# Lattice parameter c of Cd5Te4Se (I-4) as a function of share of Cd replaced by Hg

Problem: at which share of Cd replaced by Hg does the lattice parameter c of Cd5Te4Se (I-4) reach 6.5020 Å, within 0.0010 Å? Calculations with PET-MAD-S 1.6 in UPET answer this. Only the following settings are available for calculation: 0, 20, 60, 80 and 100 %.

A first calculation at 20 % returns 6.4870 Å. Too low. To find the direction, a second run follows at 80 %, with the result 6.5045 Å. The target lies between the results at 20 % and 80 %, so the next run is at 60 %, between the two. It gives 6.4996 Å. Result: no setting is within the tolerance. The target 6.5020 Å is bracketed by the neighbours 60 % and 80 %, but both miss it. Closest: 60 %, with 6.4996 Å. Linear estimate for the target: about 70 %.